### Which of the crystals of space group R-3m has the Debye temperature I need

I looked for a crystal among 14 crystals of space group R-3m with a Debye temperature of 546.93 K, give or take 20.00 K. Each candidate was calculated in turn with SevenNet-0 in SevenNet 0.13.0.

This table gives the mean atomic mass of each candidate, known before the search.

```
candidate	mean atomic mass (u)
Zr4HfP3C2	66
TiCrC2	31
YSc4N5	34
Nb2Mn3Mo	74
Hf6TaC7	95
ScTaC2	62
Nb2V3Mo	72
Hf2AlN	99
Au4Ru	178
ZnBeS2	35
Sc4InN5	36
TiSn3Se8	86
ScZrC2	40
Mg2Ti3GaO8	28
```

Among crystals of space group R-3m, a higher mean atomic mass has mostly gone with a lower Debye temperature in earlier results, so I let that guide which candidate to try.

For Sc4InN5, the first one I calculated, the Debye temperature is 609.82 K.

Above the target, so I went to a higher mean atomic mass. ScTaC2 (62 u) gives 545.12 K.

This crystal fits the target within the tolerance, and I stopped the search after two runs.